To find the pressure at which AlB3N4 (C2/m) attains a band gap of 3.13 eV, within 0.04 eV, we performed a series of r2SCAN+D3(BJ) calculations with VASP. Since runs are possible only at 0, 2, 4 and 6 GPa, the answer is restricted to these values.

The search started from 4 GPa, which gives a value of 2.41 eV.
The value is below the target, but a single point cannot reveal which way to move, so a further calculation at 0 GPa was performed. It gives 3.12 eV.
This value lies within the tolerance, so the search was complete after two runs.